Screening films that contain mercury by band gap

We search 14 films that contain mercury for a band gap of 1.25 eV within 0.08 eV, computing one candidate at a time with PBEsol in the unnamed plane-wave code. For each candidate we already know the mean nearest-neighbour distance from previous calculations, as the table shows.

| candidate | crystal structure | film | mean nearest-neighbour distance (Å) |
|---|---|---|---|
| Y4InAgHg2(11-20) | R-3m | 12.9 Å | 3.083 |
| Hg2TeSe(11-20) | P3m1 | 8.9 Å | 2.647 |
| CdHgTeSe(11-20) | R3m | 6.7 Å | 2.645 |
| Ga10Hg5Se6S4(010) | – | 9 Å, S at the surface | 2.476 |
| Ga10Hg5Te4Se6(010) | – | 9 Å, Te at the surface | 2.589 |
| Ti4HgPbC2(11-20) | P-6m2 | 7.8 Å | 2.257 |
| Zn3Hg2S5(11-20) | R3m | 3.9 Å | 2.297 |
| ZnCd2Hg2S5(010) | Cm | 8.1 Å | 2.396 |
| HgTe(110) | zinc blende | 9.3 Å | 2.759 |
| Zn3Hg2SeS4(11-20) | R3m | 4.0 Å | 2.310 |
| HgZnTe2(11-20) | R3m | 11.1 Å | 2.650 |
| ZnHgSeS(11-20) | R3m | 8.1 Å | 2.362 |
| ZnCdHg4Se6(010) | Cm | 19.2 Å | 2.549 |
| ZnCd2HgO4(11-20) | P3m1 | 5.2 Å | 1.999 |

Among films that contain mercury, those with a larger mean nearest-neighbour distance mostly have a smaller band gap in earlier results, and this guides our choice.

Y4InAgHg2(11-20) comes first, with a band gap of 0.00 eV.

Too low, so you choose Ga10Hg5Te4Se6(010), whose mean nearest-neighbour distance is smaller at 2.589 Å. The calculation gives 0.54 eV.

The result lies below the target. You move to a smaller mean nearest-neighbour distance and pick Zn3Hg2S5(11-20) (2.297 Å), which yields 2.01 eV.

A linear estimate from the last two results points to a mean nearest-neighbour distance near 2.448 Å. The closest remaining candidate is Ga10Hg5Se6S4(010) (2.476 Å), which yields 0.92 eV.

From a linear estimate, the target sits at a mean nearest-neighbour distance of about 2.422 Å. ZnCd2Hg2S5(010), with 2.396 Å, is the nearest candidate left and gives 1.30 eV.

That matches the target of 1.25 eV, and the search ends after five runs.